Which strain along [11-20] under uniaxial stress gives LaYAl2O6 (R32) a volume per atom of 10.70 Å³, to within 0.01 Å³? r2SCAN runs in the unnamed plane-wave code settle this. Runs are possible only at the following settings: 0, +1.2, +2.4 and +3.6 %.

Starting at 0 %, the result is 10.55 Å³.

The result so far is too low. As stretching a crystal usually gives it more volume, the search moves to +2.4 %, which yields 10.70 Å³. This matches the target of 10.70 Å³ within the tolerance, so the search ends after two runs.